Target: volume per atom of WMo (Cmmm) equal to 16.17 Å³, within 0.04 Å³. The biaxial strain in the (010) plane needed is found from PET-OMat-S calculations in UPET 0.3.1. Only the settings -2, -1, 0, +1 and +2 % are available for calculation.

The search begins at 0 %, which gives 15.98 Å³.

Because stretching a crystal usually gives it more volume, and the value obtained so far is too low, the search was moved to +1 %. This run gave 16.17 Å³.

This falls within the tolerance, so no further settings were tried.